The search covers 11 crystals of four elements. Sought: an effective electron mass of 0.597 mₑ within 0.020 mₑ, calculated with r2SCAN in the unnamed plane-wave code, one candidate per run. All structures had been relaxed with PBE prior to the calculations. Known band gap per candidate, taken from previous calculations:

```
candidate          band gap (eV)
AlGa2In3N6 (Cm)            0.915
Sr2TaSbO6 (I4/m)           2.079
Zn2Al2CdO6 (R3m)           1.062
Pb2BrClF2 (P4mm)           3.458
Li2ZnSeO (P4/mmm)          0.712
Al5Sb2As2P (Cm)            1.278
HfGe2SnO8 (Cm)             2.740
ScAl2InN4 (Pm)             2.537
BaZnSeO (Pm)               1.343
ZrHfGe2O8 (Cm)             4.003
Lu4NbGaO10 (Cc)            3.858
```

The choice of candidate relies on earlier results for crystals of four elements, in which a larger band gap mostly came with a larger effective electron mass.

Starting with Pb2BrClF2, the effective electron mass comes out as 0.456 mₑ. A larger band gap should raise the result. Candidate ZrHfGe2O8 (4.003 eV) gives 0.611 mₑ. That matches the target within tolerance. The search ends with this crystal.